I used rev-vdW-DF2 in CP2K 2026.2 to find which of 13 crystals that contain boron reaches a maximum zone-centre phonon frequency without LO shift of 587.7 cm⁻¹. The tolerance was 30.0 cm⁻¹, and each run covered one candidate. The candidates and their known mean atomic mass:

```
candidate          mean atomic mass (u)
B2SbP (R3m)                       43.59
B2Te5 (I4/m)                      94.23
In2BP3 (I-4m2)                    55.56
BN (P-6m2)                        12.41
B3AsP2 (Imm2)                     28.22
B3As2P (Imm2)                     35.54
B2AsN (P-4m2)                     27.64
MoB (Cmcm)                        53.38
BAs (zinc blende)                 42.87
CoB (Cmcm)                        34.87
BN (P6_3/mmc)                     12.41
InBSbN (P3m1)                     65.35
TiB2 (P6/mmm)                     23.16
```

I went by a trend seen in earlier results for crystals that contain boron. Those with a higher mean atomic mass mostly have a lower maximum zone-centre phonon frequency without LO shift.

The first candidate is BAs. Its maximum zone-centre phonon frequency without LO shift comes out as 677.8 cm⁻¹. Too high, so I picked MoB, whose mean atomic mass is higher at 53.38 u. Its result is 669.5 cm⁻¹. The result is above the target. I moved to a crystal with a higher mean atomic mass, In2BP3 with 55.56 u. It comes out at 594.2 cm⁻¹. This is the one. The search among the crystals stops here.